Which share of I replaced by Br gives YCI (single layer) the lattice parameter b we want

You want to know what share of I replaced by Br brings the lattice parameter b of YCI (single layer) to 7.0594 Å, give or take 0.0100 Å. I find out with PET-MAD-S 1.6 in UPET. I can run the calculations at 0, 25, 50, 75 and 100 % and at no other settings.

My first run is at 25 %. It gives 7.1893 Å. That is too high, and one run does not tell me which way to go, so I make a second run at 75 %. It gives 7.0587 Å. It falls within the tolerance, which ends the search after two runs.